The goal is a change in volume per atom of 1.567 %, within 0.200 %, among 12 zirconium-doped crystals that contain oxygen. Each candidate is calculated in turn, using r2SCAN in the unnamed plane-wave code.

Earlier calculations give the distance to the site's neighbours of each candidate, listed below.

```
candidate   crystal structure                      defect  mean distance to neighbours (Å)
Ba3V2O8                  R-3m  Zr-doped, cell of 26 atoms                             1.95
LaY3O6                   P3m1  Zr-doped, cell of 40 atoms                             2.12
BaTiO3                   Amm2  Zr-doped, cell of 40 atoms                             2.10
Nb2O5                    C2/c  Zr-doped, cell of 28 atoms                             2.10
In2Si2O7                 C2/m  Zr-doped, cell of 44 atoms                             2.11
SrTiO3                 I4/mcm  Zr-doped, cell of 40 atoms                             2.59
TaBiO4                    P-1  Zr-doped, cell of 24 atoms                             2.11
Ti5Ge3O              P6_3/mcm  Zr-doped, cell of 36 atoms                             2.70
NaTiO2                    R3m  Zr-doped, cell of 28 atoms                             2.11
SrHfTiPbO6               Pmm2  Zr-doped, cell of 40 atoms                             2.09
YScTa2O8                   P2  Zr-doped, cell of 48 atoms                             2.15
CaTa4O11               P6_322  Zr-doped, cell of 32 atoms                             2.08
```

Guiding the search is a trend seen earlier in zirconium-doped crystals that contain oxygen, whose members with a larger distance to the site's neighbours mostly show a smaller change in volume per atom. Starting from Zr-doped CaTa4O11, the calculated change in volume per atom is 2.210 %. Too high. Moving to a larger distance to the site's neighbours, we try Zr-doped LaY3O6 (2.12 Å) and get -0.868 %. Too low. Moving to a smaller distance to the site's neighbours, we try Zr-doped BaTiO3 (2.10 Å) and get 1.682 %. The search is therefore over: this crystal meets 1.567 %.